## Biaxial strain in the (001) plane as a control parameter for the density of Lu4NbAlO10 (Cc)

The question addressed here is at which biaxial strain in the (001) plane the density of Lu4NbAlO10 (Cc) reaches 7.000 g/cm³, within 0.020 g/cm³. It is answered by MACE-MPA-0 calculations in MACE 0.3.16. Calculations can be carried out only at 0, +1.5, +3 and +4.5 %.

The search begins at 0 %, where the value is 7.140 g/cm³. The current value is too high. It is known that stretching a crystal usually lowers its density. The search therefore moves to +1.5 %, which yields 7.003 g/cm³. This value meets the target of 7.000 g/cm³ within the tolerance, and no further run is needed.